The aim of this search is to find the strain along [001] under uniaxial stress at which the volume per atom of Ba2HfRuO6 (Fm-3m) reaches 13.53 Å³, within 0.01 Å³. Each setting is checked by a calculation with r2SCAN in VASP. Runs are possible only at the following settings: -0.75, 0, +0.75 and +1.5 %.

A first calculation at 0 % yields 13.59 Å³.

It is known that stretching a crystal usually gives it more volume. With the value so far too high, the workflow continues on the side this indicates and calculates -0.75 %, which yields 13.53 Å³.

This meets the target within the allowed tolerance, and the search ends with two runs in total.